The volume per atom of AlCu6Sn (Pmm2) is to be brought to 13.476 Å³, within 0.006 Å³, by adjusting the strain along [001] under uniaxial stress. Each setting is calculated with SevenNet-0 using SevenNet. Calculations are available only at the following settings: -1.5, 0, +1.5 and +3 %.

The first setting tried is 0 %, and the value there is 13.430 Å³. Because stretching a crystal usually gives it more volume, a value that is too low points the search towards +3 %, where the result is 13.521 Å³.

A straight line through the last two runs reaches the target at about +1.5 %. The nearest available setting is +1.5 %, which gives 13.473 Å³. The result agrees with the target of 13.476 Å³ within the tolerance, so the search stops here.